For Sb3O7F (Cmmm), we vary the share of Sb replaced by Nb and calculate the density with SevenNet-0 in SevenNet until it meets 5.224 g/cm³, within 0.060 g/cm³. The search is limited to the settings 0, 33.3, 66.7 and 100 %.

Starting at 33.3 %, the calculation gives 5.591 g/cm³. To find the direction after a result above the target, we run at 0 % and obtain 6.018 g/cm³.

A straight line through the last two runs reaches the target at about 62 %. The nearest available setting is 66.7 %, which gives 5.226 g/cm³. The target of 5.224 g/cm³ is met within the tolerance, so no further run is needed.